This part asks at which biaxial strain in the (0001) plane the mean nearest-neighbour distance of NaNbO3 (R3m) comes to 2.0260 Å, with a tolerance of 0.0007 Å. To answer this, calculations were run with PBEsol in VASP. Only a fixed set of settings is available for the runs, namely 0, +0.8, +1.6 and +2.4 %.

A first run is made at +1.6 %, and it gives 2.0301 Å. At this stage the value is too high. Since stretching a crystal usually moves its atoms apart, the search moved to +0.8 %, and the calculation there gave 2.0274 Å. Since the last step was in the right direction but too small, the next run is made at 0 %. The value there is 2.0240 Å. The search ends without a match. The results for 0 % and +0.8 % bracket the target of 2.0260 Å, but both are outside the tolerance, and there is no setting between them. The nearest result is 2.0274 Å, from +0.8 %. Drawing a straight line between the two results gives an estimate of about +0.47 % for the target.